# Identifying a crystal of specified density of states near the Fermi level among films that contain yttrium

Which of 14 films that contain yttrium has a density of states near the Fermi level of 1.2 states/eV per atom, to within 0.1 states/eV per atom? To answer this, candidates are calculated one after another with PBEsol in Quantum ESPRESSO. For each candidate, the mean nearest-neighbour distance is available from earlier calculations. The values are as follows.

| candidate | crystal structure | film | mean nearest-neighbour distance (Å) |
|---|---|---|---|
| YAuPb(110) | half-Heusler | 9.5 Å | 2.87 |
| YSc(11-20) | WC type | 13.8 Å | 3.25 |
| YMgAu2(110) | – | 9 Å, Y at the surface | 2.84 |
| Y2In(10-10) | P6_3/mmc | 4.6 Å | 3.09 |
| YSb(001) | rock salt | 12.2 Å | 3.02 |
| Y2C(11-20) | R-3m | 7.1 Å | 2.28 |
| Ca3Y2Si5(100) | – | 11 Å, Y at the surface | 2.71 |
| YZr(0001) | – | 11 Å, Zr at the surface | 3.18 |
| Y3AgAu(100) | – | 8 Å, Ag at the surface | 2.91 |
| YS(001) | rock salt | 8.2 Å | 2.65 |
| YNi2B2C(100) | I4/mmm | 5.3 Å | 1.82 |
| YSc2(11-20) | R-3m | 8.4 Å | 3.14 |
| Y3Si2I(11-20) | P-3m1 | 6.2 Å | 2.84 |
| YMgTl(10-10) | P-62m | 12.9 Å | 2.98 |

The choice of candidates is guided by earlier results for films that contain yttrium, in which a larger mean nearest-neighbour distance mostly accompanies a higher density of states near the Fermi level.

YSc(11-20) is calculated first. Its density of states near the Fermi level is 2.0 states/eV per atom. The value is above the target. A smaller mean nearest-neighbour distance is therefore sought, and YMgAu2(110) (2.84 Å) is calculated next, giving 0.6 states/eV per atom. A straight line through the last two results puts the target at a mean nearest-neighbour distance of about 3.02 Å. Of the remaining candidates, YSb(001) comes closest, at 3.02 Å, and gives 0.1 states/eV per atom. The value obtained for YSb(001) runs counter to the rule of thumb and lies further from the target. Other influences besides the mean nearest-neighbour distance are thus at work, and the search goes on. As the result falls short of the target, the next candidate should have a larger mean nearest-neighbour distance. YSc2(11-20), at 3.14 Å, is chosen and yields 2.1 states/eV per atom. The last two results, joined by a straight line, point to a mean nearest-neighbour distance of about 3.09 Å. Calculation for the nearest remaining candidate, Y2In(10-10) with 3.09 Å, returns 1.2 states/eV per atom. This crystal therefore meets the target of 1.2 states/eV per atom, and the search concludes after five runs.